Let's find a crystal among 14 crystals that contain sodium whose density is 6.00 g/cm³, within 0.20 g/cm³. We run SIESTA with AM05 on one candidate at a time.

The mean atomic mass is known for each crystal on the list:

| candidate | mean atomic mass (u) |
|---|---|
| NaSc2HgTe4 (P4/mmm) | 102.99 |
| Na2BrCl (Amm2) | 40.33 |
| Na3SbS4 (I-43m) | 39.87 |
| NaMgSb (P4/nmm) | 56.35 |
| Na6CdSn2 (C2/m) | 54.20 |
| NaCu2Br3 (Cmcm) | 64.97 |
| NaAg (CsCl type) | 65.43 |
| NaIn3 (Cu3Au type) | 91.86 |
| NaBeAs (P6_3/mmc) | 35.64 |
| NaAgAu2O2 (Cmme) | 92.80 |
| NaLi2CuO2 (I4mm) | 22.07 |
| NaLiSc2Te4 (P4/mmm) | 78.78 |
| NaLiBi2O6 (R32) | 54.39 |
| CsNaSeO4 (P-3m1) | 42.70 |

We can use a trend from earlier results: among crystals that contain sodium, the mean atomic mass and the density mostly rise together. So when the density should be higher, we pick a candidate whose mean atomic mass is higher.

1. Starting with NaAg, the density is 4.98 g/cm³.
2. With the value below the target, NaLiSc2Te4 is tried next for its higher mean atomic mass of 78.78 u. The result is 5.05 g/cm³.
3. This is below the target. The next crystal is NaIn3, whose mean atomic mass of 91.86 u is higher. It gives 6.08 g/cm³.

This result is close enough to 6.00 g/cm³, which makes it the crystal we were after.